Among 13 crystals that contain manganese, which one reaches a volume per atom of 12.98 Å³ within 0.20 Å³? PBE+U calculations in VASP test one candidate at a time.

For each candidate, the mean atomic mass is already available:

| candidate | mean atomic mass (u) |
|---|---|
| MnCuSbO4 (Pnma) | 43.5 |
| RbK3Mn2F12 (P-4m2) | 30.0 |
| MnSO4 (Cmcm) | 25.2 |
| KLaMnO4 (P4/nmm) | 42.4 |
| Mg3V8MnO16 (Cm) | 28.3 |
| MnAlNiO4 (Imma) | 29.2 |
| RbMn3NiO8 (C2/m) | 33.6 |
| K6Mn7O14 (R-3) | 31.2 |
| Mn3AsO7 (R3m) | 32.0 |
| MnTlFeF6 (C2/c) | 47.7 |
| SrV2MnO7 (P2_1) | 32.4 |
| Sr3VMn2O9 (R-3m) | 37.8 |
| MnReO3F2 (Cmcm) | 46.7 |

For crystals that contain manganese, earlier results link a higher mean atomic mass to a larger volume per atom in most cases. The choice of the next candidate follows this trend.

First comes SrV2MnO7. Its volume per atom is 14.64 Å³. Since the value lies above the target, MnSO4 is chosen next for its lower mean atomic mass of 25.2 u. It yields 12.66 Å³. A linear estimate from the last two results points to a mean atomic mass of about 26.4 u. The closest remaining candidate is Mg3V8MnO16, at 28.3 u, which gives 11.33 Å³. The rule of thumb fails for Mg3V8MnO16, whose result moved away from the target. The mean atomic mass does not settle the matter alone. Since the value lies below the target, Mn3AsO7 is chosen next for its higher mean atomic mass of 32.0 u. It yields 12.85 Å³. This crystal meets the target of 12.98 Å³ within the tolerance and is the one that was looked for.